## Picking one of the crystals of space group R3m by its band gap

Here the question was which of 9 crystals of space group R3m reaches a band gap of 1.10 eV, to within 0.09 eV. The candidates were done one after another with WC in FLEUR. The crystal structures themselves had been relaxed beforehand with a different method, PBE. For each candidate, the mean atomic mass is already known, as listed below.

```json
[
  {"candidate": "GeTe", "mean atomic mass (u)": 100.11},
  {"candidate": "CaTiO3", "mean atomic mass (u)": 27.19},
  {"candidate": "NaBiTeSe", "mean atomic mass (u)": 109.64},
  {"candidate": "Ti4VCN4", "mean atomic mass (u)": 31.04},
  {"candidate": "InAuTe2", "mean atomic mass (u)": 141.75},
  {"candidate": "GaTlAsP", "mean atomic mass (u)": 95.00},
  {"candidate": "ScBN2", "mean atomic mass (u)": 20.95},
  {"candidate": "AlInBi2", "mean atomic mass (u)": 139.94},
  {"candidate": "NaLaTeSe", "mean atomic mass (u)": 92.12}
]
```

Earlier results for crystals of space group R3m show that those with a higher mean atomic mass mostly have a smaller band gap. That gives a sensible way to choose which candidate to try.

The first candidate is AlInBi2, and its band gap comes out at 0.00 eV.

Too low, so the next choice is a crystal whose mean atomic mass is lower. That is NaLaTeSe, at 92.12 u, and it comes out at 1.66 eV.

Drawing a straight line through the last two points, the target should lie near a mean atomic mass of 108.25 u. The closest remaining candidate is NaBiTeSe at 109.64 u, which gives 1.06 eV.

This is close enough to the target of 1.10 eV, so the search ends here, after three runs.